For Ta2WMo2 (I4mm) I wanted the biaxial strain in the (001) plane at which the in-plane stress reaches -6.740 GPa, within 0.600 GPa. I searched for it with PET-OMat-S calculations in UPET 0.3.1. The available settings are -1.5, -0.75, +0.75 and +1.5 %. No runs are possible between or beyond these values.

The first run, at +0.75 %, gave 2.995 GPa.

The current value is too high. More stretching needs more tensile stress, so I chose -1.5 % as the next setting. It gave -6.513 GPa. Since this lies within the tolerance, no further runs were needed. The search took two runs in total.